### Pd (fcc): pressure required for a given change in volume per atom

The pressure is sought at which Pd (fcc) has a change in volume per atom of -1.0 % (tolerance 0.1 %). Runs are done with EAM in LAMMPS. No settings other than 2, 4, 6 and 8 GPa can be run.

Starting at 6 GPa, the result is -2.8 %. Below target. A run at 8 GPa is added to determine the direction and returns -3.6 %. By a linear estimate the target lies at about 1.5 GPa. The nearest setting, 2 GPa, is run next and gives -1.0 %. That meets the target of -1.0 % within the set tolerance, so no further runs are needed.